# Searching crystals that contain tantalum for a given Young's modulus

The search covers 16 crystals that contain tantalum. Goal: a Young's modulus of 315 GPa, within 10 GPa. Each candidate is run separately with PET-OMAD-S in UPET.

Earlier calculations give the formation energy of each candidate:

```
candidate	structure	formation energy (eV/atom)
Ti2TaNbSi4	Pmmm	-0.500
Ta2Zn3CdN6	C2	-0.435
Ta3Sb	Pm-3n	-0.146
Ta2VMoC4	R-3m	-0.436
TaZnSb2	R3m	0.576
TaSi2	P6_422	-0.581
Ta3Nb3PN5	C2	-1.097
Hf3TaC4	Pm-3m	-0.967
TaWMo2	P2/m	-0.069
TaVN	P4/nmm	-1.017
TaNbC2	C2/c	-0.664
TaAl2W5	P-4m2	-0.062
Ta3Al2W3	R32	-0.098
TaSi5Ge6	Pmm2	0.248
TaWMo3As5	P3m1	-0.267
TaCuW2	F-43m	0.239
```

In earlier results on crystals that contain tantalum, formation energies and Young's moduli mostly move in opposite directions: a higher formation energy, a lower Young's modulus. That guides the choice.

TaWMo3As5 comes first, with a Young's modulus of 242 GPa.

Too low. A crystal with a lower formation energy comes next: Ti2TaNbSi4, at −0.500 eV/atom. It gives 156 GPa.

Formation energy pointed one way, but the result for Ti2TaNbSi4 went the other. The rule of thumb has limits. To bring the value up, the next candidate has a lower formation energy: TaVN (−1.017 eV/atom). It returns 388 GPa.

Joining the last two results by a straight line points to a formation energy of roughly −0.854 eV/atom. Hf3TaC4 lies nearest with −0.967 eV/atom and yields 420 GPa.

The rule of thumb fails for Hf3TaC4, whose result drifted from the target. More than formation energy is at work. To bring the value down, the next candidate has a higher formation energy: TaSi2 (−0.581 eV/atom). It returns 308 GPa.

With this result, the crystal sought is identified.